# On the biaxial strain in the (0001) plane required for a prescribed band gap of BiSbTeSe2 (R3m)

This study seeks the biaxial strain in the (0001) plane that brings the band gap of BiSbTeSe2 (R3m) to 0.704 eV, within 0.008 eV, by means of r2SCAN+D3(BJ) calculations with VASP. Calculations could be carried out only at -1.5, -0.75, 0, +0.75 and +1.5 %.

We begin at -1.5 %, which gives 0.865 eV. A result that is too high at the outermost setting leaves only one direction open. The subsequent run therefore used -0.75 %, for which the value was 0.829 eV.

The straight line through the preceding two runs meets the target at roughly +1.85 %. At the nearest available setting, +1.5 %, the result is 0.706 eV. This falls within the tolerance, and the search is accordingly concluded.